Which strain along [001] under uniaxial stress puts the mean nearest-neighbour distance of ZrHf3O8 (P-42m) at 2.0634 Å, within 0.0007 Å? Calculations with PBEsol in VASP 6.6.1 settle it. Runs are only available at -2, -1, 0, +1 and +2 %.

At +1 % the result is 2.0530 Å. That falls short, and the direction isn't clear from one run. At +2 % I get 2.0494 Å. Drawing a straight line through the last two results gives about −1.9 %. At −2 %, the closest setting, the result is 2.0637 Å. This is within the tolerance, and the search is done.